In search of the right biaxial strain in its plane: the band gap of WMoSe2S2 (single layer)

The aim here is to find the biaxial strain in its plane at which WMoSe2S2 (single layer) attains a band gap of 1.47 eV, to within 0.03 eV. The answer comes from calculations with PBEsol, run in GPAW. The geometries were not optimised in these calculations but taken from an earlier relaxation with PBE. Calculations are available only at the following settings: 0, +0.8, +1.6 and +3.2 %.

The search begins at 0 %, where the result is 1.61 eV.

With the extreme setting of the first run giving too high a result, every remaining candidate lay on a single side of it. Of these, +0.8 % was tried next, and the calculation returned 1.46 eV.

That is close enough to the target of 1.47 eV, so the search stops after two runs.

An interpolation between the calculated points places the exact value of 1.47 eV near +0.747 %.